### Screening crystals that contain indium by band gap

Goal: among 12 crystals that contain indium, one with a band gap of 3.772 eV, within 0.090 eV. The band gap is calculated per candidate with PBE in VASP. The geometries used here come from earlier relaxations with PBEsol. The mean atomic mass needs no new calculation. Its values for all candidates are:

| candidate | structure | mean atomic mass (u) |
|---|---|---|
| Al3In2As5 | Imm2 | 68.5 |
| In2Co3Pd3Bi2 | Pmm2 | 114.4 |
| InHO2 | Pmn2_1 | 37.0 |
| InBN2 | Cm | 38.4 |
| VInO3 | Pnma | 42.8 |
| Al2GaInN4 | I-4 | 36.8 |
| Ti4In2BO | P-3m1 | 56.0 |
| AlInAs2 | P-4m2 | 72.9 |
| Al2InAs3 | P3m1 | 65.6 |
| InBN2 | P3m1 | 38.4 |
| Al3InO6 | R3 | 29.2 |
| Al2Ga3InAs6 | P31m | 69.0 |

Among crystals that contain indium, a higher mean atomic mass has mostly gone with a smaller band gap in earlier results. The search uses this to choose candidates. The first candidate is InHO2. Its band gap comes out as 2.127 eV. We need a higher value and therefore a lower mean atomic mass. The next candidate, Al3InO6 (29.2 u), yields 3.777 eV. With this result the target of 3.772 eV is met, and the search among the crystals is complete.